# Finding the biaxial strain in the (001) plane that gives ZnIn2Se4 (Aem2) the wanted density

For ZnIn2Se4 (Aem2), the density is to be brought to 5.579 g/cm³, within 0.010 g/cm³, by varying the biaxial strain in the (001) plane. Calculations with PBEsol in VASP supply the values. Results can be obtained at -2.4, -1.2, 0, +1.2 and +2.4 %, but not at intermediate settings.

A first calculation at 0 % yields 5.471 g/cm³. It is established that stretching a crystal usually lowers its density. With the value so far too low, the search continues at -2.4 %. The result is 5.606 g/cm³. Since the target falls between the values at -2.4 % and 0 %, -1.2 % is tried next. It gives 5.537 g/cm³. The results for -2.4 % and -1.2 %, two neighbouring settings, enclose the target of 5.579 g/cm³, yet neither is within the tolerance. No setting is found. The best available is -2.4 %, with 5.606 g/cm³. Linear interpolation between the two suggests about -1.9 %.